Finding a target effective electron mass among crystals that contain gallium

Which of 8 crystals that contain gallium has an effective electron mass of 0.322 mₑ, within 0.030 mₑ? This is answered by calculating the effective electron mass of one candidate at a time, with TM in VASP. The following table collects the band gap of the candidates, as found in earlier calculations.

| candidate | structure | band gap (eV) |
|---|---|---|
| LiGaC | half-Heusler | 0.86 |
| Mg2GaAgTe4 | I-42m | 1.56 |
| Al2GaSb2P | Imm2 | 0.56 |
| TiZnGaIr | F-43m | 0.38 |
| ScGa5N6 | P3m1 | 1.96 |
| Sr3Ga2O6 | I4/mmm | 1.22 |
| SrTiGaIr | F-43m | 0.48 |
| Ga2CuPS2 | I-4m2 | 0.59 |

Within crystals that contain gallium, previous results show an opposite trend between the two properties: as the band gap increases, the effective electron mass mostly decreases. The next candidate is chosen with this in mind.

Mg2GaAgTe4 is calculated first, with a result of 0.158 mₑ. The last result is too low, so a crystal with a smaller band gap is next: Sr3Ga2O6, whose band gap is 1.22 eV. It gives 0.342 mₑ. The search stops here, since this crystal is the one that was looked for.